Which biaxial strain in the (0001) plane brings the mean nearest-neighbour distance of Al2GaP2N (P3m1) to 2.1360 Å, within 0.0010 Å? The answer is sought with PET-MAD-S 1.6 in UPET. Calculations are available only at the following settings: -2.25, -1.5, -0.75 and 0 %.

The first run, at 0 %, gives 2.1514 Å. So far the result is too high. It is known that stretching a crystal usually moves its atoms apart. The search therefore continues with -0.75 % and obtains 2.1453 Å.

Continuing in the same direction, the run at -1.5 % yields 2.1394 Å. The linear estimate from the last two runs is about -1.93 %. We take -2.25 %, the nearest setting available, and obtain 2.1337 Å. No available setting reaches the tolerance. The results for -2.25 % and -1.5 %, which are neighbours, lie on either side of the target of 2.1360 Å. Choosing the closer one gives -2.25 % with 2.1337 Å. On a straight line between them the target lies at about -1.95 %.